### Finding a crystal with a required formation energy among crystals of space group P1

Here we search 12 crystals of space group P1 for one with a formation energy of −2.10 eV/atom, accepting a deviation of 0.08 eV/atom. The calculations, made one candidate at a time, use PBE in VASP 6.6.1. Before we begin, we collect the known values of mean atomic mass for all candidates in a table.

\begin{tabular}{lr}
\hline
candidate & mean atomic mass (u) \\
\hline
Na7LiB4O10 & 16.87 \\
TeSe8 & 84.37 \\
GeSnTeSe & 99.48 \\
Na7AgB4O10 & 21.46 \\
Fe4NiPd3Pt4 & 115.14 \\
HfSi2PbN4O2 & 52.99 \\
Si5GeSn2 & 56.31 \\
Al2CuAgSe2S2 & 55.93 \\
YScSiGeO7 & 31.51 \\
Si2GeSn3O12 & 37.61 \\
Zn4SiGeSn2N8 & 44.48 \\
MgZnGeSnN4 & 42.13 \\
\hline
\end{tabular}

For crystals of space group P1, earlier results suggest a simple rule: where the mean atomic mass is higher, the formation energy is mostly higher as well. We let this rule guide the search.

Our starting candidate is Al2CuAgSe2S2, whose formation energy is found to be −0.69 eV/atom.

Because this is too high, the next run is for Na7LiB4O10, a crystal with a lower mean atomic mass (16.87 u). It yields −2.11 eV/atom.

With this result we have found the crystal we were looking for, and no further candidates need to be examined.